We look for the crystal among 9 crystals that contain oxygen whose minimum direct gap is 3.3 eV, within 0.1 eV, and calculate the minimum direct gap of one candidate at a time with HSE03 in VASP. The crystal structures rest on a relaxation with PBE, carried out before the present calculations. Each candidate's mean atomic mass is known in advance, as the following table shows.

| candidate | structure | mean atomic mass (u) |
|---|---|---|
| ZrSiO4 | C2 | 30.6 |
| ZrTiO4 | Cmmm | 33.8 |
| Ce2ZrO6 | I4/mmm | 51.9 |
| La2ScAlO6 | P4/mmm | 44.6 |
| ZrTiO4 | P4/nbm | 33.8 |
| Rb3AuO2 | R-3c | 80.9 |
| TiO2 | Pbcn | 26.6 |
| LaNbO4 | P-4m2 | 49.3 |
| Zr2HfSnO8 | P-4m2 | 50.6 |

Earlier results indicate that, within crystals that contain oxygen, the minimum direct gap is mostly smaller where the mean atomic mass is higher. This trend guides the selection.

First in line is Zr2HfSnO8, with a calculated minimum direct gap of 3.5 eV.

To bring the result down, the next candidate is Ce2ZrO6, whose mean atomic mass of 51.9 u is higher. It gives 3.3 eV.

This matches the target of 3.3 eV, and the search stops after two runs.